Aim: among 10 films that contain indium, find one with an electron affinity of 4.8 eV, within 0.1 eV. Candidates are calculated one by one with LDA in CP2K 2026.2.

Band gap of each candidate, from earlier calculations:

```
candidate            crystal structure                     film  band gap (eV)
Al4Ga3In2N9(010)                     –  14 Å, In at the surface            0.4
Al5Ga3In2N10(11-20)                  –   8 Å, In at the surface            1.4
Al5InO9(0001)                        –  13 Å, In at the surface            2.2
In2IBr(010)                       Amm2                    9.3 Å            1.3
Al3In2N5(001)                        –  10 Å, In at the surface            0.5
In2AsP(11-20)                     P3m1                    4.2 Å            1.8
GaInP2(11-20)                      R3m                    7.9 Å            0.9
AlIn3As4(010)                       Cm                    6.3 Å            0.3
AlInAs2(11-20)                    P3m1                    4.1 Å            1.9
GaInSeS(100)                    Pmn2_1                    3.9 Å            1.0
```

Guide for the search: in films that contain indium, earlier results pair a larger band gap mostly with a smaller electron affinity. First run on Al5InO9(0001): 2.8 eV. Being below the target, this result points to a crystal with a smaller band gap. GaInP2(11-20), whose band gap is 0.9 eV, gives 4.3 eV. Straight-line estimate: band gap 0.5 eV. Next: Al3In2N5(001), at 0.5 eV. Result 1.8 eV. Against the rule of thumb, Al3In2N5(001) lands further from the target. The band gap alone does not decide the result. A smaller band gap should raise the result. Candidate AlIn3As4(010) (0.3 eV) gives 4.8 eV. The target was 4.8 eV, and this crystal meets it. Search stopped after four runs.